# Choosing the biaxial strain in the (001) plane for Sc4InN5 (I4/mmm) to reach a set mean nearest-neighbour distance

The target is a mean nearest-neighbour distance of 2.227 Å for Sc4InN5 (I4/mmm), to within 0.001 Å. Runs with SevenNet-l3i5+D3(BJ) in SevenNet at different values of the biaxial strain in the (001) plane are used to locate it. The available settings for this search are -0.75, 0, +0.75 and +1.5 %, so the answer has to be taken from these alone.

At +1.5 %, the starting point, the result is 2.223 Å. Since the value from the first run is too low and that run already used the end of the range, every remaining candidate lies on one side. The next candidate, +0.75 %, gives 2.228 Å. This is within the tolerance, and the search ends with two runs in total. For reference, interpolation between the runs gives about +0.900 % as the setting for exactly 2.227 Å.